### Computational screening of crystals that contain titanium by transverse speed of sound

Among 11 crystals that contain titanium, we search for one with a transverse speed of sound of 3.39 km/s within 0.07 km/s. Candidates are computed one by one using r2SCAN in the unnamed plane-wave code.

For every candidate, mean atomic mass is known in advance:

```
candidate            mean atomic mass (u)
Ti2NbAl5 (P4/mmm)                   40.44
Ti2V2Si4As3P (I4mm)                 47.14
TiMoC2 (P4/mmm)                     41.96
TiZn2 (cubic Laves)                 59.54
TiAl10W (P312)                      41.79
TiAgPt2 (P-6m2)                    136.47
TiAlIr (I4mm)                       89.02
HfTiN2 (Pmmn)                       63.59
Ti3Al2Mo3 (R32)                     60.68
TiAl2W3C2 (P3m1)                    84.67
Ti4Fe8Sn3C (Pm-3m)                  62.90
```

Guided by earlier results for crystals that contain titanium, in which a higher mean atomic mass mostly accompanies a lower transverse speed of sound, the search picks candidates accordingly. The first candidate, TiAl10W, gives a transverse speed of sound of 4.16 km/s. A higher mean atomic mass is needed, and Ti4Fe8Sn3C (62.90 u) is calculated next, returning 3.54 km/s. From a straight line through the two latest points, the target lies near a mean atomic mass of 68.01 u. We calculate HfTiN2, at 63.59 u, and obtain 3.95 km/s. For HfTiN2, the value departs from the target despite the guidance from mean atomic mass. Other factors evidently matter, and the search goes on. Since the value is too high, TiAl2W3C2 is tried next, having a higher mean atomic mass of 84.67 u. It yields 3.34 km/s. With this, the crystal sought is found after four runs.